## Steering CoPt3 (Cu3Au type) towards a target magnetocrystalline anisotropy energy through the strain along [001] under uniaxial stress

The question is simple: for which strain along [001] under uniaxial stress does the magnetocrystalline anisotropy energy of CoPt3 (Cu3Au type) come to 0.0429 meV/atom, within a margin of 0.0050 meV/atom? Calculations with WC in GPAW supply the answer. Before any of these values were calculated, the structures were relaxed using PBEsol. Only certain settings are open to the calculations here, namely -1, -0.5, 0, +0.5 and +1 %.

Starting at 0 %, we obtain 0.0000 meV/atom. That is too low, and a single run does not show which way to go, so a second is made at +0.5 %. It gives 0.0237 meV/atom. If the last two results are joined by a straight line, the target lies at about +0.91 %. The nearest setting available, +1 %, gives 0.0460 meV/atom. The result is within the tolerance, so the search finishes after three runs.